## Reaching a target density for LuCu5 (F-43m) by adjusting the biaxial strain in the (001) plane

Our task concerns LuCu5 (F-43m). We look for the biaxial strain in the (001) plane at which its density is 9.920 g/cm³, within 0.020 g/cm³. The calculations use PET-OMAD-S and run in UPET. Keep in mind that only a few settings are available. They are -2, -1, 0, +1 and +2 %.

At +2 %, the first calculation yields 9.838 g/cm³.
The current value is too low. Here the physics helps, since stretching a crystal usually lowers its density. The next setting is therefore +1 %. It gives 9.930 g/cm³.
This is within the tolerance. So the search stops here.